To find the strain along [001] under uniaxial stress for which the minimum direct gap of Al5AsP4 (I-4) is 2.821 eV (within 0.010 eV), I ran a series of HSE06@PBE calculations in GPAW 26.7.0. All calculations used structures that had previously been relaxed with r2SCAN. Only -2.4, -1.2, 0, +1.2 and +2.4 % can be used as settings.

The first run, at 0 %, gives 2.681 eV.

The value is too low. Since one run alone does not indicate the direction, I tried -2.4 % next and obtained 2.824 eV.

That is close enough to the target of 2.821 eV, and no further runs were needed.

By interpolation between the runs, the value of exactly 2.821 eV corresponds to roughly -2.35 %.